This entry searches 12 crystals of space group P3m1 that contain sulfur for one whose band gap is 1.4 eV to within 0.1 eV. Candidates are calculated one after another with LDA, using GPAW. Before these calculations, each structure was relaxed with PBEsol. The following table lists the candidates with the mean atomic mass of each, taken as known.

```
candidate   mean atomic mass (u)
Cd4HgS5                       81
Hg2Pb2SeS3                   124
ZnHg3Se2S2                   111
Be3Cd3SeS5                    50
Zn3BeS4                       42
Zn3HgTe3S                    101
Mg2Zn2SeS3                    44
ZnBeS2                        35
Mg7CdTe2S6                    46
Cd2HgTeS2                    103
Mn3HgTe3S                     98
Zn6SeS5                       53
```

Within crystals of space group P3m1 that contain sulfur, previous results suggest that a higher mean atomic mass usually comes with a smaller band gap, so the mean atomic mass serves as a guide.

Starting with Zn3HgTe3S, the calculation gives 0.0 eV.

That is too low, so a crystal with a lower mean atomic mass is chosen next: Zn6SeS5, whose mean atomic mass is 53 u. It gives 1.5 eV.

The result lies within the allowed deviation from the target, and this crystal ends the search.